**Determination of the pressure that sets the minimum direct gap of RbCl (rock salt)**

To find the pressure giving RbCl (rock salt) a minimum direct gap of 8.027 eV (tolerance 0.010 eV), a series of G0W0@PBE calculations was run in ABINIT. Geometry relaxation had been carried out with r2SCAN and was not repeated here. Permitted settings for the runs: 0, 0.5, 1 and 1.5 GPa.

The search starts at 0 GPa, with a result of 7.828 eV. The first run used a setting at one end of the range, and its result was too low. Only settings on one side of it remain, so 1 GPa is run next. It gives 7.966 eV.

A linear estimate from the last two points puts the target near 1.44 GPa. The run at 1.5 GPa, the closest available setting, gives 8.027 eV. This meets the target: at 1.5 GPa the value is 8.027 eV, after three runs in total.

The following table lists all runs in chronological order.

| pressure (GPa) | minimum direct gap (eV) |
|---|---|
| 0 | 7.828 |
| 1 | 7.966 |
| 1.5 | 8.027 |